This section asks what share of Cl replaced by Br brings the mean nearest-neighbour distance of CsGeCl3 (R3m) to 2.8636 Å. A tolerance of 0.0080 Å applies, and the calculations use PBE in ABINIT. The accessible settings are limited to 0, 33.3, 66.7 and 100 %.

At 66.7 %, the first calculation gives 2.7801 Å. The value so far falls short of the target. To find the direction, a second run is made at 0 %, which gives 2.7048 Å. The value went in the wrong direction. The next run, at 100 %, lies on the other side and gives 2.8645 Å. With this value the target is reached within the tolerance. The search is complete. Interpolation between the calculated points gives about 99.6 % for a value of exactly 2.8636 Å.